Here is a search problem. Which of these 11 crystals of four elements has a maximum zone-centre phonon frequency without LO shift of 351 cm⁻¹ to within 20 cm⁻¹? We answer it with SevenNet at the SevenNet-l3i5 level, one candidate after another. Earlier calculations give the mean nearest-neighbour distance for each candidate, as listed here.

<table>
<tr><th>candidate</th><th>mean nearest-neighbour distance (Å)</th></tr>
<tr><td>YSc6AlN8 (Pm)</td><td>2.190</td></tr>
<tr><td>FePb2TeO6 (Fm-3m)</td><td>2.151</td></tr>
<tr><td>Zr2Hf2TiO10 (R-3m)</td><td>2.153</td></tr>
<tr><td>BaCeO2F2 (R3m)</td><td>2.365</td></tr>
<tr><td>BaTaAsO2 (P4/mmm)</td><td>2.373</td></tr>
<tr><td>Hf2Sn2SeS7 (Cm)</td><td>2.577</td></tr>
<tr><td>SrTi2PbO6 (Fm-3m)</td><td>2.142</td></tr>
<tr><td>Zr2V2SiGe (P4mm)</td><td>2.635</td></tr>
<tr><td>Zr2HfSiN2 (Amm2)</td><td>2.246</td></tr>
<tr><td>VSiSnC (P3m1)</td><td>2.068</td></tr>
<tr><td>Hf2InCuO6 (P4/mmm)</td><td>2.197</td></tr>
</table>

Earlier results for crystals of four elements show that those with a larger mean nearest-neighbour distance mostly have a lower maximum zone-centre phonon frequency without LO shift. We use this to guide the choice. First up is YSc6AlN8, with a result of 681 cm⁻¹. Too high a result points to a larger mean nearest-neighbour distance, and Hf2Sn2SeS7, at 2.577 Å, is calculated next, yielding 309 cm⁻¹. This is too low, so a crystal with a smaller mean nearest-neighbour distance is chosen next: BaTaAsO2, with a mean nearest-neighbour distance of 2.373 Å. It gives 340 cm⁻¹. The result is close enough, so the search can stop here with this crystal.